**Finding the strain along the line at right angles to a shortest lattice vector under uniaxial stress at which GeSnBi4Te8 (single layer) has the wanted mean nearest-neighbour distance**

For GeSnBi4Te8 (single layer), the task is to tune the strain along the line at right angles to a shortest lattice vector under uniaxial stress until the mean nearest-neighbour distance is 3.0105 Å, within 0.0004 Å. Each setting is calculated with PET-OMAD-S in UPET. The available settings are -1, 0, +1 and +2 %, and any answer must come from this list.

Our first calculation was done at 0 %. It gives 3.0082 Å. Our current value was too low. Physics helps here: stretching a crystal usually moves its atoms apart. That fixes the side of the next setting, +2 %, and the run there gave 3.0123 Å. The last two runs define a straight line that crosses the target at about +1.1 %. At +1 %, the closest setting we can use, the result is 3.0102 Å. This result is inside the tolerance, so the search is complete.